We look for a minimum direct gap of 5.218 eV, within 0.200 eV, among 12 crystals that contain silicon. Each candidate gets its own HSE06 calculation in the unnamed code. Before these calculations, the structures had been relaxed with PBEsol.

Already known for all candidates is the mean atomic mass, listed here:

```
candidate   structure  mean atomic mass (u)
TiSi3O8           R3m                  21.7
Na6WSiO8           P2                  29.9
Si3GeO8          P3m1                  23.7
HfTiSiSnO8      I-4m2                  41.8
Si3Ge              Cm                  39.2
ZrSi3C4          P3m1                  27.9
Si3GeO8           R3m                  23.7
Si3CO8           P3m1                  18.7
SiGeSnPbO8       Imm2                  46.2
SiGeO4           Cmmm                  27.5
Hf2SiSnO8       I-4m2                  52.6
FeSi            P2_13                  42.0
```

For crystals that contain silicon, mean atomic mass and minimum direct gap mostly move in opposite directions in earlier results. A higher mean atomic mass thus points to a smaller minimum direct gap. This rule is limited to crystals that contain silicon.

We start with Si3GeO8 (R3m), which gives 6.592 eV.

Above target. We move to a higher mean atomic mass and calculate Na6WSiO8, at 29.9 u. This gives 4.546 eV.

A straight line through the last two results puts the target at a mean atomic mass of about 27.9 u. Of the remaining candidates, ZrSi3C4 comes nearest, at 27.9 u. It gives 1.097 eV.

ZrSi3C4 does not follow the rule of thumb. Its result lies further from the target. The mean atomic mass is clearly not the only factor, and the search goes on. Since the result is too low, the next choice is SiGeO4, with a lower mean atomic mass of 27.5 u. The calculation gives 5.094 eV.

The result matches the target within the tolerance. The search ends with this crystal after four runs.